Finding a crystal with a given band gap among crystals that contain phosphorus

There are 11 crystals that contain phosphorus to choose from. The aim is a band gap of 1.247 eV, within 0.050 eV. Candidates are calculated one after the other with PBE in FLEUR. The geometries come from an earlier relaxation with LDA, a separate method. The following table gives one known value per candidate, the mean atomic mass.

| candidate | mean atomic mass (u) |
|---|---|
| AlInBiP (Pm) | 95.44 |
| TaNbP2 (Imm2) | 83.95 |
| BaCdPF (P4/nmm) | 74.93 |
| CeRu4P12 (Im-3) | 53.89 |
| AlInSbP (Pm) | 73.63 |
| Al3As2P (Imm2) | 43.63 |
| PdAsP (Cc) | 70.77 |
| LiAlPbP2 (Pmmm) | 60.61 |
| In2SbP (Cm) | 95.59 |
| TaWMoP3 (P3m1) | 92.28 |
| GaP (R-3m) | 50.35 |

Earlier results for crystals that contain phosphorus help here. In them, mean atomic mass and band gap mostly move in opposite directions. The choice of candidate follows from this.

The first candidate is PdAsP. Its band gap comes out at 0.498 eV.

The value is too low. We therefore choose a crystal with a lower mean atomic mass. That crystal is Al3As2P, with 43.63 u. It gives 1.412 eV.

A linear estimate suggests a mean atomic mass of about 48.53 u. No remaining candidate is closer to this than GaP, at 50.35 u. The calculation gives 0.756 eV.

The closest result of the search was 1.412 eV, found for Al3As2P. By the guiding rule and the values obtained, the wanted mean atomic mass lies between 43.63 u and 50.35 u. None of the untried candidates reaches that range. The search ends at this point.